# Tuning the minimum direct gap of ZrSi5N8 (Pm) by biaxial strain in the (100) plane

The aim is to find the biaxial strain in the (100) plane at which the minimum direct gap of ZrSi5N8 (Pm) reaches 2.59 eV, within 0.01 eV. This is determined by calculations with PBE in VASP. Results may be obtained at -2.4, -1.6, -0.8 and 0 %, but not at intermediate or other settings.

At 0 %, the first run yields 2.69 eV.
At the limit of the range the value obtained was higher than required. The search therefore moves inward to -1.6 %, for which the calculation gives 2.60 eV.
As this is within the tolerance of the target value, no further runs were made. The search required two runs.